To find the pressure at which the density of Sc2AlGaO6 (P-6m2) comes to 4.844 g/cm³ (within 0.020 g/cm³), I did a series of LDA calculations with Quantum ESPRESSO 7.5. The setup allows runs at 0, 4, 8, 12 and 16 GPa, but not at any other setting.

The run at 4 GPa came first, with 4.612 g/cm³. With the current value too low, and given that pressure raises the density, the sensible next step was 8 GPa. It produced 4.690 g/cm³. From a linear estimate through the last two runs, the target should be at about 15.9 GPa. At 16 GPa, the nearest available setting, the result was 4.831 g/cm³. That was close enough, so the search ended after three runs.

For reference, here are all of these runs in a table, in the order they were done.

```
pressure (GPa)  density (g/cm³)
4                         4.612
8                         4.690
16                        4.831
```